This search targets a lattice parameter a of 5.765 Å, within 0.002 Å, for Al6SbAs4P (C222). The variable is the share of As replaced by Te, and MACE-MPA-0 calculations in MACE 0.3.16 supply each value. Only the settings 0, 6.25, 12.5 and 25 % enter the calculations, so the answer must come from among them.

At 0 %, the first calculation yields 5.753 Å. With the first run at the edge of the range and its value too low, every remaining candidate lies on one side. The search turns to 12.5 % and obtains 5.775 Å. The two most recent runs define a straight line that meets the target at about 6.8 %. The run at 6.25 %, the nearest available setting, gives 5.765 Å. This meets the target of 5.765 Å within the tolerance, so no further runs are needed.